The question now is at which biaxial strain in the (001) plane the Fermi velocity of ZrN (rock salt) reaches 10.25 ×10⁵ m/s, to within 0.02 ×10⁵ m/s. I answer it with rSCAN calculations in GPAW 26.7.0. Keep in mind that the only settings I am able to compute are -1.2, 0, +1.2 and +2.4 %.

Starting at 0 %, I find 10.47 ×10⁵ m/s. So far the result is too high, but one point alone does not show the direction. At +2.4 % I obtain 10.05 ×10⁵ m/s. If the value changed linearly, the target would be reached at about +1.3 %. The closest available setting is +1.2 %. It gives 10.24 ×10⁵ m/s. With 10.24 ×10⁵ m/s at +1.2 %, I have reached 10.25 ×10⁵ m/s within the tolerance, after three runs in total.